This section determines the biaxial strain in the (001) plane at which AlGaIn4Se3S3 (Cm) has an in-plane stress of 1.29 GPa, within 0.10 GPa, using PBE+D3(BJ) in VASP 6.6.1. Runs are restricted to -2, -1, +1 and +2 %, and no intermediate settings can be computed.

A first run at +1 % results in 0.65 GPa. So far the value is too low. Since more stretching needs more tensile stress, the next setting lies on the side that corrects this, and +2 % gives 1.29 GPa. Since the result falls within the tolerance of the target, the search ends.